The question is at which thickness of a film with (010) faces the surface energy of Ca2ZrSnS6 (P2_1/c) reaches 0.596 J/m², within 0.006 J/m². Calculations with PET-OMAD-S in UPET answer it. Runs are available only at 3.5, 7, 10.5 and 14 Å.

The first setting is 10.5 Å. It gives 0.579 J/m². The value falls short of the target. With only one run the direction is unclear. At 3.5 Å, the second run gives 0.734 J/m². The target lies between the results at 3.5 Å and 10.5 Å. The next run is at 7 Å, between them. It gives 0.594 J/m². The target of 0.596 J/m² is reached within the tolerance. The search ends here after three runs.